# Required pressure for a given mean nearest-neighbour distance of Al10WMo (P312)

I need the pressure at which Al10WMo (P312) has a mean nearest-neighbour distance of 2.6690 Å, with a tolerance of 0.0040 Å. To find it I ran r2SCAN calculations in VASP at several settings. My runs are limited to 0, 4, 8, 12 and 16 GPa.

My first setting was 0 GPa, which gives 2.7350 Å. The value so far is too high. Since pressure usually brings the atoms closer together, I moved to 4 GPa, which gave 2.7117 Å.

The straight line through the last two results meets the target at about 11.3 GPa. At 12 GPa, the closest setting, the result is 2.6715 Å. The result is within tolerance of the target, so no further runs are needed. Total: three runs.